We looked for a crystal among 14 crystals that contain platinum whose shear modulus is 59.12 GPa, within 1.00 GPa, calculating one candidate at a time using SevenNet-0 in SevenNet.

Previous calculations already provide the formation energy for all candidates. They are collected in the table.

| candidate | structure | formation energy (eV/atom) |
|---|---|---|
| PdPt3 | Cu3Au type | -0.03 |
| MnFeNi9Pt | Amm2 | -0.04 |
| TiAu3Pt5 | Imm2 | -0.31 |
| Mn2FePt | P4/mmm | -0.14 |
| NiPt2IrSi4 | Pm | -0.66 |
| PtRuSiGe | Pmc2_1 | -0.56 |
| CoCuAuPt | Pmm2 | 0.03 |
| NiPdPt2Si4 | Pm | -0.60 |
| MnNi5CuPt | Pmmm | -0.02 |
| CoPt3Si3Ge | Pm | -0.62 |
| Fe2PdPt | I4/mmm | -0.16 |
| CoNi2PtSi8 | Cm | -0.42 |
| CoPt2RuSi4 | Pm | -0.66 |
| MnFe2NiPt2 | P4/mmm | 0.05 |

The choice is guided by earlier results for crystals that contain platinum. In these, crystals with a higher formation energy mostly also have a higher shear modulus.

Starting with NiPt2IrSi4, the calculated shear modulus is 35.58 GPa. Since the value is too low, the next candidate should have a higher formation energy. That is Fe2PdPt, at -0.16 eV/atom, and it yields 60.09 GPa. This crystal is the one we were looking for, so the search stops here.